We sought, among 10 chlorine-doped crystals, one with a change in volume per atom of 0.526 %, within 0.100 %. The change in volume per atom was calculated for one candidate at a time, using PET-OMat-S in UPET 0.3.1. Below, the candidates are listed together with their distance to the site's neighbours, taken from earlier calculations.

```
candidate   crystal structure                      defect  mean distance to neighbours (Å)
GaCuSe2                 I-42d  Cl-doped, cell of 40 atoms                             2.81
BaLa2PdO5              P4/mbm  Cl-doped, cell of 36 atoms                             2.27
FeCo3S8                   R-3  Cl-doped, cell of 24 atoms                             2.41
SrLi4Se2I2             P4/mmm  Cl-doped, cell of 36 atoms                             3.18
Ge4TeSe2S                 R3m  Cl-doped, cell of 32 atoms                             2.88
SiC                  wurtzite  Cl-doped, cell of 36 atoms                             2.33
SnPbSeS                  Pmm2  Cl-doped, cell of 32 atoms                             3.14
RbLiS                  P4/nmm  Cl-doped, cell of 24 atoms                             2.75
Mg2SeS                  P-4m2  Cl-doped, cell of 32 atoms                             2.67
TiMoP2                   Imm2  Cl-doped, cell of 36 atoms                             2.54
```

In earlier results for chlorine-doped crystals, those with a larger distance to the site's neighbours were mostly found to have a smaller change in volume per atom, and the candidates were selected accordingly. With Cl-doped GaCuSe2 as the first candidate, the change in volume per atom is 1.320 %. Next, Cl-doped SnPbSeS was chosen for its larger distance to the site's neighbours of 3.14 Å, since the previous value was too high. It yields 0.595 %. Accordingly, this is the crystal being sought, found after two runs.